Which of 12 crystals that contain selenium has a band gap of 1.186 eV, within 0.100 eV? To answer this, candidates are calculated one after another with PW91 in SIESTA. The calculations used crystal structures that had been relaxed beforehand with r2SCAN. For every candidate, the mean atomic mass is known beforehand, as shown below.

| candidate | structure | mean atomic mass (u) |
|---|---|---|
| K2CdSe2O6 | R-3m | 40 |
| Zr3HfSe8 | Pmmm | 90 |
| Zn5HgSe2S4 | Cm | 68 |
| Pb5Se2S3 | Immm | 129 |
| MgZn4HgSe2S4 | Cm | 64 |
| Tl2CdSe2O6 | R-3m | 70 |
| CdPb2Te2Se | I4mm | 143 |
| Cd2TeSe | R-3m | 108 |
| Bi2Se | P-3m1 | 166 |
| Sn4Pb2Se5S | Cm | 110 |
| Na2CdSe2O6 | R-3m | 37 |
| ZnCd7Se8 | P3m1 | 93 |

The next candidate was chosen using a trend from earlier results for crystals that contain selenium: a higher mean atomic mass mostly goes with a smaller band gap. K2CdSe2O6 is calculated first, with a result of 3.788 eV. The value lies above the target. The next candidate, Sn4Pb2Se5S, has a higher mean atomic mass of 110 u and gives 0.210 eV. A linear estimate from the last two results points to a mean atomic mass of about 91 u. The closest remaining candidate is Zr3HfSe8, with 90 u, which gives 0.000 eV. Contrary to the rule of thumb, the result for Zr3HfSe8 is further from the target. This means the mean atomic mass is not all that counts, and another candidate is needed. Since the value is too low, the next candidate is MgZn4HgSe2S4, with a lower mean atomic mass of 64 u. Its result is 1.211 eV. The result for MgZn4HgSe2S4, 1.211 eV, is close enough to 1.186 eV, and the search ends here.